We're looking among 8 crystals of space group P3m1 that contain nitrogen for one with a density of 5.31 g/cm³, give or take 0.20 g/cm³. Each candidate is calculated with PW91 in SIESTA, one after the other. For each candidate the mean atomic mass is already available, as listed below.

\begin{tabular}{lr}
\hline
candidate & mean atomic mass (u) \\
\hline
ZrHfCN & 73.9 \\
HfNbN & 95.1 \\
HfTiCN & 63.1 \\
InB2N3 & 29.7 \\
HfRuN & 97.9 \\
MgSnN2 & 42.8 \\
AlGa2N3 & 34.7 \\
InAlN2 & 42.5 \\
\hline
\end{tabular}

So for crystals of space group P3m1 that contain nitrogen, the earlier results suggest a rule: when the mean atomic mass is higher, the density is mostly higher too. We use that to pick candidates.

First we calculate HfTiCN. The result is 9.35 g/cm³. Since that's too high, we look for a lower mean atomic mass. For InB2N3 the mean atomic mass is 29.7 u, and the result is 5.48 g/cm³. This is close enough to the target of 5.31 g/cm³, so the search can stop with this crystal.